For Re (hcp), the goal is a density of 21.198 g/cm³ within 0.080 g/cm³, and SG4 calculations in VASP are used to find the share of Re replaced by Os that achieves it. Runs were possible at 0, 12.5, 50, 87.5 and 100 % and at no other settings, which limits the question to these points.

A first calculation at 100 % gives 22.756 g/cm³. With the first run at a limit of the range and its value too high, the search could move in one direction only. It turned next to 87.5 %, and the result was 22.582 g/cm³. The previous step moved toward the target without reaching it, so we continue to 50 %, which yields 22.037 g/cm³. Since the last change was in the right direction but too small, we go further to 12.5 % and obtain 21.445 g/cm³. The direction was right, the distance not yet sufficient, so the next run at 0 % gives 21.242 g/cm³. This meets the target of 21.198 g/cm³ within the tolerance, and the search stops.